Setting the band gap of MgSn2O5 (Cmcm) by strain along [010] under uniaxial stress

At which strain along [010] under uniaxial stress does the band gap of MgSn2O5 (Cmcm) reach 1.89 eV, within 0.01 eV? PBEsol calculations in VASP 6.6.1 answer this. No setting other than -1, 0, +1 and +2 % can be run.

A first calculation at 0 % returns 1.94 eV.

This is too high, and a single run does not show which way to go. A second run at -1 % gives 1.99 eV.

Drawing a straight line through the last two points puts the target near +1.0 %. At +1 %, the nearest available setting, the value is 1.89 eV.

The value falls within the tolerance, and no further runs are needed.